The search seeks, among 14 crystals that contain indium, one with a Young's modulus of 33.6 GPa to within 0.7 GPa, calculating each candidate in turn with PBE+D3(BJ) in the unnamed code. For each candidate, the mean nearest-neighbour distance from earlier calculations is as follows.

```
candidate    structure  mean nearest-neighbour distance (Å)
Ga3InSe4          P3m1                                 2.51
ScInGeS           P3m1                                 2.59
In2SeS           P-3m1                                 2.60
In4Te3S3          P2/m                                 2.69
InS               C2/m                                 2.55
In4Te3S             Pm                                 2.73
In4Se3S             Pm                                 2.61
In6TeSe2S3          Cm                                 2.62
Ga3InTe4          P3m1                                 2.63
In8Se5S3          P3m1                                 2.61
ScInCS            P3m1                                 2.21
Al2GaIn3Se6         Cm                                 2.56
InSe               R3m                                 2.66
In6TeSe3S2          Cm                                 2.63
```

For crystals that contain indium, earlier results indicate that the Young's modulus mostly falls as the mean nearest-neighbour distance rises: a larger mean nearest-neighbour distance usually means a lower Young's modulus. This informs the selection.

1. Starting with ScInGeS, the result is 55.0 GPa.
2. Too high, so the search turns to a larger mean nearest-neighbour distance, choosing In4Te3S (2.73 Å), which gives 33.8 GPa.

It is thus the crystal sought, found after two runs.